In this example we want to find the biaxial strain in the (001) plane at which the mean nearest-neighbour distance of LaPd2As2 (I4/mmm) comes to 2.6773 Å, within 0.0006 Å. We answer this with calculations using PBEsol in VASP. Only 0, +1.5, +3 and +4.5 % are available as settings for the runs, and any answer must be chosen from among them.

To get started, we calculate at 0 % and obtain 2.6703 Å.

With a value that is too low, we can use what physics tells us to pick the next setting. In this case stretching a crystal usually moves its atoms apart, which points toward +1.5 %, and that setting gives 2.6772 Å. The result lies within the tolerance, which means the search is finished. Reaching 2.6773 Å took two runs.